Selecting among crystals of space group Cmm2 by mean nearest-neighbour distance

Target: a mean nearest-neighbour distance of 1.532 Å, within 0.040 Å, among 9 crystals of space group Cmm2. Each candidate is calculated with r2SCAN+rVV10 in VASP, one after the other. The known mean atomic mass of the candidates is as follows.

```
candidate   mean atomic mass (u)
TaWMo2Si8                     65
Al2Ga2Sb3P                    74
BSbN2                         40
YScAg2S4                      60
ScBN2                         21
InBN2                         38
AlBN2                         16
In8Te6SeS                    112
B2PN                          17
```

Earlier results for crystals of space group Cmm2 show that those with a higher mean atomic mass mostly have a larger mean nearest-neighbour distance. The search uses this to choose the next candidate.

The first candidate is InBN2, with a mean nearest-neighbour distance of 1.593 Å. With the value too high, B2PN follows, with a lower mean atomic mass of 17 u. It yields 1.558 Å. The search ends with B2PN, whose result of 1.558 Å meets the target.